# Finding a crystal with a chosen electron affinity among single layers that contain selenium

Which of 11 single layers that contain selenium had an electron affinity of 5.4 eV, within 0.1 eV? To find out, we calculated the electron affinity of one candidate at a time, using r2SCAN+rVV10 in VASP 6.6.1. As a first step, done beforehand, the crystal structures had been relaxed with PBE. The following table shows the band gap for each candidate, taken from earlier calculations.

| candidate | band gap (eV) |
|---|---|
| Hf2Se3S | 1.00 |
| Ge4Te3Se | 0.94 |
| BiSbTe2Se | 0.90 |
| MoSe2 | 1.55 |
| BiSb3Se6 | 0.80 |
| ZrHfTiSe6 | 0.42 |
| ZrHfSnSe6 | 0.41 |
| HfSe2 | 0.97 |
| ScSbTe2Se | 0.67 |
| Mo3Se2S4 | 1.69 |
| Mo3Se4S2 | 1.61 |

Our choice was guided by earlier results for single layers that contain selenium. In those, a larger band gap had mostly come with a smaller electron affinity.

1. We began with BiSb3Se6 and obtained an electron affinity of 5.0 eV.
2. This was too low, so next we chose a crystal with a smaller band gap: ZrHfTiSe6, whose band gap is 0.42 eV. It gave 5.3 eV.

That was close enough, and we had found the crystal we were after.